### Using strain along [010] under uniaxial stress to steer FeNiB2 (Amm2) toward a chosen maximum atomic spin moment

Target: a maximum atomic spin moment of 0.75 μB for FeNiB2 (Amm2), with a tolerance of 0.01 μB. The setting to vary is the strain along [010] under uniaxial stress, and the calculations use AM05 in VASP 6.6.1. Before these calculations, the structures were relaxed with PBEsol. We can only run the calculations at -2, -1, 0, +1 and +2 %.

Run one is at -2 %. It gives 0.66 μB. The value from the first run, made at the extreme setting, is too low. With only one direction left, we take 0 % next. The result is 0.83 μB.

From the last two runs, a linear estimate points to -0.9 %. Rounding to the nearest available setting, we run at -1 % and obtain 0.75 μB. The result matches the target within the tolerance, so we stop here.